### The hunt for a set longitudinal speed of sound among crystals that contain cadmium

Which of 10 crystals that contain cadmium has a longitudinal speed of sound of 5.197 km/s, within 0.070 km/s? Calculations with PET-MAD-S 1.6+D3(BJ) in UPET, one candidate at a time, can find out.

The mean atomic mass of every candidate is already known and is listed below.

\begin{tabular}{lr}
\hline
candidate & mean atomic mass (u) \\
\hline
Ga2CdS4 (spinel) & 54 \\
CdSe (zinc blende) & 96 \\
AlCd2AgS4 (I-42m) & 61 \\
TaVCdO6 (P-1) & 49 \\
Cd2Hg2SeS3 (Pmm2) & 100 \\
NaCdF3 (cubic perovskite) & 38 \\
Cd3Hg2Se2S3 (R3m) & 99 \\
ZnCdGeS4 (Imma) & 54 \\
Mg2Cd2TeSeS2 (Pm) & 68 \\
Be2Cd2SeS3 (Pmm2) & 52 \\
\hline
\end{tabular}

A useful pattern holds for crystals that contain cadmium in earlier results: a higher mean atomic mass mostly comes with a lower longitudinal speed of sound. Starting with ZnCdGeS4, the calculation gives 5.044 km/s. Below the target, then. Next in line is TaVCdO6, chosen for its lower mean atomic mass of 49 u, and it gives 5.263 km/s. This is the crystal the search was looking for, found after two runs.